The search looks for the share of S replaced by Te that brings the volume per atom of Mg2HgSeS2 (P3m1) to 28.07 Å³ within 0.40 Å³, using PBEsol calculations in Quantum ESPRESSO. Each run must use one of the following settings: 0, 12.5, 50, 87.5 and 100 %.

Run 1 at 87.5 %: 30.60 Å³. The value is too high. With only one run the direction is unknown, so the next run probes 50 % and gives 27.85 Å³. This meets the target 28.07 Å³ within the tolerance. The search ends here, after two runs.